Which pressure gives NaCNO (R3m) an effective hole mass of 1.96 mₑ, within 0.03 mₑ, is the question here, and calculations with LDA in Quantum ESPRESSO settle it. The structures we use had previously been relaxed with a different method, r2SCAN. Runs are available at 0, 2.5, 5, 7.5 and 10 GPa and at no other settings.

At 0 GPa, the first calculation yields 2.32 mₑ. With the first run at the edge of the range and its value too high, every remaining candidate lies on one side. The search turns to 2.5 GPa and obtains 2.12 mₑ.

From the last two runs, a linear estimate gives about 4.5 GPa. The nearest setting we can use is 5 GPa, which yields 1.97 mₑ. The value now falls within the tolerance, which ends the search after three runs.